Among 14 crystals that contain copper, the search is for a crystal with a degree of spin polarisation near the Fermi level of 93.90 %, allowing 4.00 %. Each candidate's degree of spin polarisation near the Fermi level is computed in turn with r2SCAN+rVV10 in VASP 6.6.1. Before these calculations, the structures were relaxed with a different method, r2SCAN.

The candidates are listed below together with their mean atomic mass, which is known beforehand.

```
candidate      structure  mean atomic mass (u)
Ti2Nb2Cu5Ag         P4mm                 70.71
CoCu3         Cu3Au type                 62.39
CdCuSiGeO6            R3                 37.27
MgCdCu2O4             Pm                 40.98
Ti2Cu5AgMo2         P4mm                 71.32
Zn2CdCuO4           P3m1                 46.34
BaCuO2              Pmma                 58.22
Al4CoCu2Pt          Cmmm                 61.13
CuSnO3               R-3                 46.05
RbCuCl3         P6_3/mmc                 51.07
CuSnO3               R32                 46.05
Ti2Ta2Cu5Ag         P4mm                 88.32
Al2Ni2Cu3Pt3          Pm                 94.72
Ti2Cu5AgW2          P4mm                 88.90
```

For crystals that contain copper, earlier work suggests a general tendency: where the mean atomic mass is higher, the degree of spin polarisation near the Fermi level is mostly lower. The search makes use of this.

The first calculation, for BaCuO2, yields 24.08 %. Too low, then. Moving to a lower mean atomic mass leads to CdCuSiGeO6 (37.27 u), for which the calculation returns 100.00 %. Linear estimation gives a mean atomic mass of about 38.95 u for the target. Among the candidates left, MgCdCu2O4 lies nearest at 40.98 u, and its result is 99.78 %. Too high, then. Moving to a higher mean atomic mass leads to CuSnO3 (R-3) (46.05 u), for which the calculation returns 100.00 %. Contrary to expectation, CuSnO3 (R-3) lies further from the target. The mean atomic mass alone does not decide the outcome, and the search goes on. Since the value is too high, the next candidate should have a higher mean atomic mass. Zn2CdCuO4, with 46.34 u, gives 96.29 %. That matches the target of 93.90 %, so this crystal is the one being looked for.